### Choosing from crystals that contain barium by volume per atom

Among 11 crystals that contain barium, the aim is one with a volume per atom of 49.502 Å³, within 1.000 Å³. Candidates are calculated one after another with PBE in CP2K.

Each candidate's mean atomic mass is known beforehand and listed here.

```
candidate           mean atomic mass (u)
KBa4Sb3O (I4/mcm)                  107.7
BaPbF4 (R-3m)                       70.1
Ba2ZrPbO6 (Fm-3m)                   66.9
BaSrHfSnO6 (F-43m)                  61.8
BaTiSO2 (P4/mmm)                    49.9
BaCaF4 (P4/mmm)                     42.2
BaTi3Pb2O9 (Cmmm)                   56.0
BaCaGa4 (Pmmm)                      76.0
BaSrTiPbO6 (Pmm2)                   57.6
Ba2CuTe3 (P-6)                     120.2
BaSrZrTiO6 (Pmm2)                   46.0
```

In earlier results for crystals that contain barium, the volume per atom was mostly larger where the mean atomic mass was higher. I took this as the guide for the search. BaCaF4 comes first. The calculation gives 17.468 Å³. Since the value is too low, the next choice is KBa4Sb3O, whose mean atomic mass is higher at 107.7 u. The result is 38.002 Å³. That is too low, so the next candidate has a higher mean atomic mass: Ba2CuTe3, at 120.2 u. It gives 49.465 Å³. That meets the target of 49.502 Å³, and the search stops after three runs.